The aim is to find which of 9 crystals that contain indium has a band gap of 0.269 eV, within 0.060 eV. The band gap is calculated with PBEsol+D3(BJ) in SIESTA, one candidate at a time. The table below gives the mean nearest-neighbour distance of each candidate, taken from earlier calculations.

| candidate | mean nearest-neighbour distance (Å) |
|---|---|
| In4Sb2AsP (Pm) | 2.6300 |
| GaInSe2 (R3m) | 2.5560 |
| InTe (P6_3/mmc) | 2.7976 |
| Ga3InO6 (R3) | 1.9590 |
| Ga2InAs3 (Imm2) | 2.4724 |
| Ga2In2TeSe3 (Pm) | 2.5346 |
| Ga3InO6 (Cm) | 1.8948 |
| In7As3P4 (Cm) | 2.5534 |
| Sr2In2O5 (Ima2) | 2.1626 |

The search is guided by a trend seen in earlier results for crystals that contain indium, where a larger mean nearest-neighbour distance mostly comes with a smaller band gap.

The first candidate is In4Sb2AsP, and its band gap comes out as 0.000 eV. The value is below the target. The next candidate therefore has a smaller mean nearest-neighbour distance: Ga2In2TeSe3, at 2.5346 Å, gives 0.231 eV. That value is close enough to the target of 0.269 eV, so this crystal is the one sought.